Among 14 crystals that contain zinc, the one with a transverse speed of sound of 2.74 km/s, within 0.04 km/s, is sought. Candidates are calculated one after another with Stillinger-Weber, using LAMMPS.

The candidates and their volumes per atom, taken from earlier calculations, are as follows.

\begin{tabular}{lrr}
\hline
candidate & structure & volume per atom (Å³) \\
\hline
Zn4Cd6TeSe3S6 & P1 & 24.4 \\
Zn5Te4Se & I-4 & 27.2 \\
Zn3CdTeSe2S & Pmm2 & 24.7 \\
CdZnS2 & I-42d & 22.2 \\
HgZnTe2 & R3m & 30.9 \\
Zn7SeS6 & Imm2 & 20.3 \\
Zn3Cd5Te2Se2S4 & Cm & 25.7 \\
Zn8TeSe3S4 & P3m1 & 22.2 \\
Zn2CdSe2S & Cm & 23.4 \\
ZnHg3Se4 & P3m1 & 26.6 \\
Zn2Cd4TeS5 & P3m1 & 24.5 \\
ZnCd3Te4 & P-43m & 32.5 \\
Zn2Hg3Se2S3 & Cm & 24.0 \\
Zn3Cd2SeS4 & Cm & 22.4 \\
\hline
\end{tabular}

Earlier results for crystals that contain zinc show that a larger volume per atom mostly goes with a lower transverse speed of sound. This tendency guided the choice of candidates.

For the first candidate, HgZnTe2, the transverse speed of sound comes out as 1.56 km/s. This result is too low, so a crystal with a smaller volume per atom is taken next: CdZnS2, with 22.2 Å³. It gives 2.74 km/s. Its value lies within the tolerance, and it is thus the crystal sought.